## Finding the right biaxial strain in the (0001) plane for a chosen minimum direct gap in Mg6TeSeS4 (P3)

At which biaxial strain in the (0001) plane does the minimum direct gap of Mg6TeSeS4 (P3) reach 2.32 eV, within 0.01 eV? Calculations with LDA in GPAW can answer this. Before these calculations, the structures had been relaxed with PBEsol. Runs were possible at a fixed set of settings only. These were -3.6, -2.4, -1.2 and 0 %.

At 0 %, the calculation gives 2.41 eV.

The first run sat at one end of the range of settings, and its value was too high. That leaves only settings on one side. The next run uses −2.4 %. It gives 2.32 eV.

The target is reached, and the search ends after two runs.